**Finding the share of Ti replaced by Cr at which TiN (rock salt) reaches a target lattice parameter a**

Here the share of Ti replaced by Cr is varied until the lattice parameter a of TiN (rock salt) comes to 4.240 Å, allowing 0.002 Å either way. Each run is an r2SCAN calculation in VASP. Of all the settings one might want, only 0, 25, 50, 75 and 100 % can actually be computed.

At 50 % the result is 4.202 Å. Too low so far. To see which way the value moves, a second run at 100 % is needed, and it gives 4.191 Å.

Since the value moved away from the target, the next run is at 0 %, in the opposite direction. It gives 4.240 Å. That is within tolerance of the target, so the search stops here.